Which pressure gives SiO2 (P6_222) a minimum direct gap of 5.791 eV, within 0.008 eV? Runs with PBE in GPAW 26.7.0 settle it. The available settings are 0, 2, 4 and 6 GPa, and no others can be run.

First run: 0 GPa, result 5.642 eV. Starting at the extreme setting left a value that is too low. Every remaining setting lies on one side. The next run uses 2 GPa and gives 5.706 eV. A straight line through the last two runs reaches the target at about 4.7 GPa. The nearest available setting is 4 GPa, which gives 5.757 eV. A straight line through the two latest runs points to about 5.3 GPa. The run at 6 GPa, closest to it, gives 5.796 eV. The result lies within the tolerance, so no further run is needed.